Calculations with PBEsol, carried out in GPAW 26.7.0, were used to determine the pressure at which the lattice parameter a of Li2NbBiSe6 (R-3) equals 6.3248 Å within 0.0100 Å. The search is restricted to the computed settings, namely 0, 1.5, 3 and 6 GPa.

Starting at 3 GPa, the value obtained is 6.1693 Å. As pressure usually shortens the lattice parameters, and the value obtained so far was too low, the search continued with 1.5 GPa. The result was 6.2299 Å. A straight line through the last two runs reaches the target at about -0.8 GPa. The nearest available setting is 0 GPa, which gives 6.3301 Å. The search therefore ends, having required three runs in total.